## Search among crystals that contain lutetium for a given mean nearest-neighbour distance

Which of 10 crystals that contain lutetium has a mean nearest-neighbour distance of 2.53 Å, within 0.02 Å? Candidates are calculated one at a time with PBE in VASP. The following table gives the mean atomic mass of every candidate, known in advance.

| candidate | structure | mean atomic mass (u) |
|---|---|---|
| SrLu2SnO6 | R32 | 65.2 |
| LuScTa2Se8 | Cm | 101.1 |
| Lu2MgC2 | P-3m1 | 79.7 |
| Lu2O3 | R-3 | 79.6 |
| LuF3 | P-3m1 | 58.0 |
| LuH2Cl | P6/mmm | 53.1 |
| LuGa5Co | P4/mmm | 83.2 |
| LaLu2YO6 | Pm | 67.4 |
| LuInSn | Imma | 136.2 |
| LuYSi2O7 | C2/m | 39.3 |

The choice is guided by earlier results for crystals that contain lutetium: a higher mean atomic mass there mostly comes with a larger mean nearest-neighbour distance.

Run 1: SrLu2SnO6, giving 2.09 Å.

Next, with a higher mean atomic mass: LuScTa2Se8 (101.1 u), giving 2.53 Å.

This crystal is the match, found after two runs.